The task was to determine at which biaxial strain in the (010) plane BaSrSi4 (P2/m) has a density of 3.924 g/cm³ to within 0.006 g/cm³. I answered it with PBEsol runs in VASP. Calculations can be carried out at -0.75, 0, +0.75 and +1.5 % and at no other setting.

The first run, at +0.75 %, gave 3.880 g/cm³. The value so far is too low. Since stretching a crystal usually lowers its density, I moved to -0.75 %, which gave 3.965 g/cm³. The linear estimate from the two latest runs is -0.03 %. Taking the nearest setting, 0 %, I obtained 3.923 g/cm³. The result lies within the tolerance of the target, so no further runs are needed.